Finding the biaxial strain in the (110) plane that gives GaN (rock salt) a chosen minimum direct gap

This section determines the biaxial strain in the (110) plane that brings the minimum direct gap of GaN (rock salt) to 3.04 eV within 0.02 eV. The calculations use LDA in CP2K. The setting must come from the list -1.5, -0.75, 0 and +0.75 %, as these are the only values at which a run is possible.

The first run, at 0 %, gives 3.00 eV. We are below the target but cannot yet tell which way to move, so we calculate at +0.75 % as well. This gives 2.79 eV. Moving the wrong way on the last step, we switch to -0.75 %, on the other side, and find 3.05 eV. The value falls within the tolerance, which concludes the search. Interpolation places the setting for exactly 3.04 eV at about -0.600 %.